For CdSe (zinc blende), the band gap depends on the thickness of a film with (110) faces. Runs with PBEsol in VASP 6.6.1 are used to find where it equals 1.476 eV, within 0.020 eV. Only the settings 6.5, 8.6, 10.8 and 12.9 Å can be computed.

Starting at 12.9 Å, we obtain 1.126 eV. The opening run sat at one end of the range of settings. Its value is too low. This leaves only the settings on one side. The search continues with 10.8 Å, which yields 1.220 eV.

The direction was right, but the step was too short. At 8.6 Å, further along, the value is 1.365 eV. The last step went the right way but not far enough. The next run, further on at 6.5 Å, gives 1.476 eV. With this result the target is met within the tolerance. In total the search took four runs.